The aim is to find the share of Ga replaced by Al at which the band gap of CaGa4O7 (C2/c) reaches 5.63 eV, within 0.07 eV. This is determined from HSE06@PBE calculations in GPAW 26.7.0. Before the present calculations, each structure was relaxed with PBE. The available settings are limited to 0, 25, 50, 87.5 and 100 %.

The initial run is at 87.5 %. It gives 5.45 eV.

Since the result is too low and the direction of change is unknown from one point, a run at 100 % is added. It yields 5.67 eV.

The result lies close enough to the target of 5.63 eV, so no further run is needed.